**Finding the thickness of a hydrogen-capped film with (11-20) faces at which GeSiC2 (R3m) has the wanted band gap**

The question for GeSiC2 (R3m) is at which thickness of a hydrogen-capped film with (11-20) faces its band gap reaches 3.07 eV, within 0.02 eV. We answer it with HSE06@PBE calculations in GPAW. We did not relax the structures with the same method. They had been relaxed with PBEsol before these calculations. The setup allows runs at 4.7, 6.3, 7.9 and 9.5 Å only, and nothing in between.

Our first calculation was done at 4.7 Å. It gives 3.78 eV.

The first run already used the setting at the end of the range, and its value came out too high. Only settings on one side remain, so the next run used 6.3 Å, which gave 3.50 eV.

The change went the right way but fell short. Moving on to 7.9 Å gives 3.11 eV.

The last step went the right way but not far enough, so the next run is at 9.5 Å, further on. It gives 3.06 eV.

This result is inside the tolerance, so the search is complete.